For Pt2Se3S (single layer), the biaxial strain in its plane is varied until the band gap equals 1.153 eV within 0.040 eV. All runs use PBEsol in VASP 6.6.1. Only the settings 0, +1.2, +2.4 and +4.8 % can be used for runs.

A first run at 0 % gives 1.387 eV. An extreme setting was used first and produced a result above the target. Only one side of the range is left to search. +1.2 % gave 1.316 eV. A straight line through the two latest results meets the target at about +4.0 %. The setting +4.8 % is taken as nearest and gives 1.028 eV. The last two runs, joined by a straight line, point to about +3.2 %. At +2.4 %, the nearest available, 1.230 eV is obtained. The results of +2.4 % and +4.8 %, two neighbouring settings, lie on either side of 1.153 eV. Neither is within the tolerance, so no setting is found. The nearer result is that of +2.4 %, 1.230 eV. Interpolating linearly gives an estimate of about +3.3 %.